The task was to find which of 13 crystals that contain yttrium had an effective hole mass of 1.359 mₑ, within 0.040 mₑ. The effective hole mass was calculated with LDA in CP2K 2026.2 for one candidate at a time. For the geometry, structures that had previously been relaxed with PBEsol were used.

From earlier calculations, the band gap of every candidate was already known. These values are listed below.

| candidate | band gap (eV) |
|---|---|
| YAlGaN3 (Imm2) | 1.496 |
| YAl2InN4 (Pmm2) | 1.009 |
| YGa2InO6 (P-3m1) | 1.815 |
| YScAl2N4 (Pmm2) | 0.667 |
| YSc3B2N6 (Cm) | 1.990 |
| YSc2In3N6 (P3m1) | 1.057 |
| YSc4InN6 (C2/m) | 0.690 |
| YScBi2O6 (R3) | 2.320 |
| KYSn2O6 (I-42m) | 1.421 |
| Y4S3O3 (Pnc2) | 2.378 |
| Y2Al3BN6 (Cm) | 2.062 |
| Y3AlGaN5 (Cm) | 0.849 |
| Y4SO5 (P2_12_12) | 2.872 |

Earlier results showed a trend for crystals that contain yttrium: those with a larger band gap mostly had a larger effective hole mass. This guided which candidate was tried.

The first calculation was for YAlGaN3, and the result was 0.446 mₑ.

To bring the value up, a candidate with a larger band gap was needed. The choice was Y4S3O3, at 2.378 eV, and its result was 1.348 mₑ.

This was the crystal that was being looked for, so the search ended.